Screening films that contain hafnium for a target work function

Among 11 films that contain hafnium, which reaches a work function of 3.472 eV to within 0.060 eV? VASP calculations with r2SCAN, one candidate at a time, will tell.

For every candidate, the mean nearest-neighbour distance is already available from previous calculations and is listed below.

```
candidate        crystal structure    film  mean nearest-neighbour distance (Å)
Hf2TiC3(10-10)               P-3m1   5.5 Å                                2.069
ZrHfSe4(11-20)                R-3m   7.4 Å                                2.640
HfMoN2(11-20)                P-6m2   5.9 Å                                2.089
HfWO4(010)                    Cmmm  10.4 Å                                1.981
HfTiN(010)                    Cmmm  14.9 Å                                2.128
HfTi4N5(010)                  Immm   6.4 Å                                2.085
SrHfB2C2(11-20)              P-3m1   8.9 Å                                1.976
HfVSi(100)                  P4/nmm   3.6 Å                                2.523
HfAlNi(10-10)                P-62m  11.8 Å                                2.517
Hf4NbC3N2(010)                Imm2   6.8 Å                                2.201
Zr5HfAgAu2(100)               Fmm2   4.6 Å                                2.823
```

Earlier results for films that contain hafnium show that those with a larger mean nearest-neighbour distance mostly have a larger work function. This guides the choice of candidates.

The calculation for ZrHfSe4(11-20), the first candidate, yields 4.857 eV. Above the target. Next is Hf2TiC3(10-10), whose mean nearest-neighbour distance is smaller at 2.069 Å, with a result of 3.766 eV. The result is above the target. We move to a smaller mean nearest-neighbour distance and take SrHfB2C2(11-20) (1.976 Å), which gives 2.425 eV. Since that is too low, HfWO4(010), with a larger mean nearest-neighbour distance of 1.981 Å, is next. Result: 3.027 eV. After four runs, the search ends without a match. The results so far and the search rule place the wanted mean nearest-neighbour distance between 1.981 Å and 2.069 Å, but none of the untried candidates falls in that range. The closest result was that of Hf2TiC3(10-10), at 3.766 eV.